This search looks for the share of Rb replaced by K at which Rb2Pd3Te4 (Fddd) reaches a mean nearest-neighbour distance of 2.932 Å, within 0.002 Å. I ran the calculations with PBE in VASP 6.6.1. My runs are restricted to a fixed set of settings, namely 0, 25, 50, 75 and 100 %.

I began with a run at 75 %, which gave 2.910 Å.

With the value too low and only one run done, I chose 25 % as a probe. It gave 2.931 Å. The result lies within the tolerance of the target, so no further runs are needed.